Calculations with HSE06@PBE in GPAW are used to find the biaxial strain in the (010) plane at which WMo3S8 (Pmm2) has a band gap of 1.06 eV, within 0.03 eV. The geometries used here were obtained from an earlier relaxation with r2SCAN+rVV10. Calculations can be carried out at 0, +1, +2 and +3 % and at no other settings.

The search is started at 0 %, where 1.41 eV is obtained. The first run was made at one end of the available settings, and its value was too high. Only settings on one side remain, so +2 % was run next. It gave 1.07 eV. With this, 1.06 eV is reached within the tolerance, and no further setting is tried.